### Search among crystals of the CdI2 type for a target density

The task is to find, among 9 crystals of the CdI2 type, one with a density of 1.4 g/cm³ within 0.3 g/cm³. The density is calculated with r2SCAN in the unnamed code, candidate by candidate.

The mean atomic mass of each candidate is already known:

| candidate | mean atomic mass (u) |
|---|---|
| Mo2C | 67.97 |
| WMo2 | 125.25 |
| Ta2Si | 129.99 |
| SiTe2 | 94.43 |
| Li2F | 10.96 |
| Ga2Au | 112.14 |
| Sn2O | 84.47 |
| Hf2C | 123.00 |
| Al2Ru | 51.68 |

Earlier results show that for crystals of the CdI2 type the mean atomic mass and the density mostly rise together: a higher mean atomic mass, a higher density. The choice follows this rule.

1. We start with Mo2C. Its density comes out as 9.0 g/cm³.
2. Too high. We move to a lower mean atomic mass and take Li2F (10.96 u), which gives 1.5 g/cm³.

This crystal fits the target within tolerance, so the search stops here.